### VReS4 (single layer) and its minimum direct gap: a scan of biaxial strain in its plane

The minimum direct gap of VReS4 (single layer) is calculated at several values of biaxial strain in its plane with AM05 in SIESTA 5.4.2, until it reaches 1.274 eV to within 0.020 eV. Runs can be carried out at -2, -1, 0, +1 and +2 %, and nowhere in between.

The initial calculation, at 0 %, returns 1.441 eV. As the result is too high and the direction is not yet known, a further run is made at +2 %. This gives 1.266 eV. This meets the target within the tolerance, so the search is complete after two runs. An interpolation between the runs puts the point of exactly 1.274 eV at roughly +1.91 %.